## Searching crystals that contain palladium for a set entropy at 298 K

We searched 10 crystals that contain palladium for an entropy at 298 K of 37.8 J/(K·mol of atoms) within 0.4 J/(K·mol of atoms), running PET-OMAD-S in UPET on one candidate at a time.

Each candidate's volume per atom, taken from earlier calculations, is given in the table.

```
candidate  structure  volume per atom (Å³)
CaPd2Ge2      I4/mmm                  18.4
LuPd       CsCl type                  19.6
HfPdRuSi2      I-4m2                  15.1
SrPd2P2       I4/mmm                  17.2
LiScPd2       P4/mmm                  15.2
AuPd          P4/mmm                  15.7
LiSc3Pd4       Im-3m                  16.5
CaPd2P2         Fmmm                  16.3
GaPd           P2_13                  14.5
Li3ScPd4       Im-3m                  14.0
```

We relied on a trend seen earlier for crystals that contain palladium, where those with a larger volume per atom mostly also had a higher entropy at 298 K.

For the first candidate, LuPd, the entropy at 298 K came out as 49.1 J/(K·mol of atoms).

The value exceeded the target, so we moved to a smaller volume per atom and took CaPd2P2 (16.3 Å³), which gave 31.2 J/(K·mol of atoms).

From a straight line through the two latest results, the target lay near a volume per atom of 17.5 Å³. We took SrPd2P2, at 17.2 Å³, and obtained 33.6 J/(K·mol of atoms).

A linear estimate from the last two results gave a volume per atom of about 18.8 Å³. The closest remaining candidate was CaPd2Ge2 (18.4 Å³), which gave 37.6 J/(K·mol of atoms).

This was the crystal the search had been looking for, found after four runs.